Which of 15 crystals that contain vanadium has a bulk modulus of 166.56 GPa, within 6.00 GPa? The bulk modulus is calculated for one candidate at a time with PET-MAD-S 1.6 in UPET 0.3.1.

The volume per atom of every candidate is known from earlier calculations and listed below.

```json
[
  {"candidate": "TaNbVN3", "structure": "P-6m2", "volume per atom (Å³)": 10.131},
  {"candidate": "NbV2Mo2C5", "structure": "I4/mmm", "volume per atom (Å³)": 10.082},
  {"candidate": "ZrTi2VC4", "structure": "Pmmm", "volume per atom (Å³)": 10.638},
  {"candidate": "Ta5VN6", "structure": "P-6", "volume per atom (Å³)": 11.126},
  {"candidate": "NbVGa6", "structure": "C2/m", "volume per atom (Å³)": 15.034},
  {"candidate": "VSiC2", "structure": "P3m1", "volume per atom (Å³)": 10.920},
  {"candidate": "V2GaInO8", "structure": "P-1", "volume per atom (Å³)": 10.474},
  {"candidate": "V3Pd2", "structure": "I4/mmm", "volume per atom (Å³)": 13.913},
  {"candidate": "TiV2H4", "structure": "I4_1/a", "volume per atom (Å³)": 7.381},
  {"candidate": "TaVAl6", "structure": "P4/mmm", "volume per atom (Å³)": 15.024},
  {"candidate": "V4N", "structure": "Pm-3m", "volume per atom (Å³)": 11.958},
  {"candidate": "Hf2VN3", "structure": "P-3m1", "volume per atom (Å³)": 10.680},
  {"candidate": "V3W2MoSi3", "structure": "I4mm", "volume per atom (Å³)": 13.859},
  {"candidate": "Nb3V2CN4", "structure": "Amm2", "volume per atom (Å³)": 10.125},
  {"candidate": "TaNb3VN5", "structure": "R3m", "volume per atom (Å³)": 10.383}
]
```

In earlier results on crystals that contain vanadium, the bulk modulus was mostly lower for those with a larger volume per atom. This trend guides the choice.

For TaNbVN3, the first candidate, the calculated bulk modulus is 288.55 GPa. The result lies above the target. A crystal with a larger volume per atom comes next, TaVAl6 (15.024 Å³), and gives 129.88 GPa. The last two results, joined by a straight line, point to a volume per atom of roughly 13.893 Å³. Among those left, V3Pd2 is closest at 13.913 Å³, and its result is 166.92 GPa. With this result, the crystal fits the target of 166.56 GPa, and no further candidates are needed. The search took three runs.